**A target minimum direct gap among crystals of space group R-3m that contain tellurium**

Target: a minimum direct gap of 1.3 eV, within 0.1 eV, among 12 crystals of space group R-3m that contain tellurium. Candidates are computed one by one using r2SCAN in the unnamed plane-wave code.

The table lists the volume per atom of each candidate, taken from earlier calculations.

| candidate | volume per atom (Å³) |
|---|---|
| KBiTe2 | 37.235 |
| BaSrTe2 | 40.791 |
| NaBiTe2 | 33.018 |
| Ge4TeS3 | 21.302 |
| LiBiTe2 | 29.925 |
| SnPb6Te7 | 34.516 |
| Pb5Te3Se2 | 32.615 |
| Ge8Te4SeS3 | 23.390 |
| GePb4Te5 | 33.164 |
| NaSbTe2 | 31.793 |
| Pb4TeS3 | 28.528 |
| Pb8Te4SeS3 | 30.902 |

The choice is guided by earlier results for crystals of space group R-3m that contain tellurium: where the volume per atom is larger, the minimum direct gap is mostly larger.

1. For Ge8Te4SeS3, the first candidate, the result is 0.2 eV.
2. Below the target, hence NaSbTe2 next, whose volume per atom of 31.793 Å³ is larger. Result: 1.3 eV.

NaSbTe2 meets the target with 1.3 eV, after two runs.